Calculations with Stillinger-Weber in LAMMPS 22 Jul 2025 are used to find out at which share of Hg replaced by Zn the transverse speed of sound of HgSe (zinc blende) equals 2.092 km/s, within 0.040 km/s. Only the following settings are available for runs: 0, 25, 50, 75 and 100 %.

Starting at 25 %, we find 1.662 km/s. We are below the target and do not yet know in which direction the value rises, so a second run is made at 75 %. It yields 2.091 km/s. We have reached the target of 2.092 km/s within the tolerance, which ends the search.